Search for a prescribed maximum atomic spin moment among crystals that contain platinum

The target is a maximum atomic spin moment of 3.15 μB within 0.05 μB. Candidates are 8 crystals that contain platinum, calculated successively with r2SCAN in the unnamed plane-wave code. Structures were relaxed beforehand with LDA. Each candidate's density of states near the Fermi level, taken from earlier calculations, is listed in the table.

| candidate | structure | DOS within 0.2 eV of the Fermi level (states/eV per atom) |
|---|---|---|
| MnCoNi3Pt3 | P-4m2 | 1.181 |
| FePt | CsCl type | 1.026 |
| FeCo2Pt | C2/m | 0.821 |
| Fe3CoNiPt | P3m1 | 0.589 |
| CoNiPt2Si2 | R-3m | 0.317 |
| Fe3NiPdPt | P3m1 | 0.606 |
| CoPt | R-3m | 0.839 |
| Co5Pd2Pt | P3m1 | 0.780 |

Earlier results show that crystals that contain platinum with a higher density of states near the Fermi level mostly have a larger maximum atomic spin moment. The selection follows this trend.

We start with Co5Pd2Pt, whose maximum atomic spin moment comes out as 2.04 μB.

Too low. A higher density of states near the Fermi level is needed, so MnCoNi3Pt3 (density of states near the Fermi level 1.181 states/eV per atom) is calculated, giving 3.61 μB.

Linear estimation suggests a density of states near the Fermi level of about 1.064 states/eV per atom. Among those left, FePt (1.026 states/eV per atom) is closest, with a result of 3.18 μB.

This is the crystal sought, found after three runs.